The question is which of 12 crystals of the WC type has a density of 4.96 g/cm³ within 0.50 g/cm³. To answer it, we calculate the density with LDA in VASP, taking the candidates one by one. For each candidate the mean atomic mass is already known, as the following table shows.

```
candidate,mean atomic mass (u)
OsMo,143.09
WC,97.93
IrTc,144.61
AgRh,105.39
CuO,39.77
TiAu,122.42
PdMo,101.19
RuMo,98.51
AlSn,72.85
TiC,29.94
LaBi,173.94
CoO,37.47
```

Our choice is guided by earlier results for crystals of the WC type, in which a higher mean atomic mass mostly went along with a higher density.

Beginning with PdMo, we find a density of 11.61 g/cm³.

Since the result is too high, TiC comes next. Its mean atomic mass of 29.94 u is lower. The calculation gives 4.84 g/cm³.

That falls within the tolerance, so the search ends here with this crystal after two runs.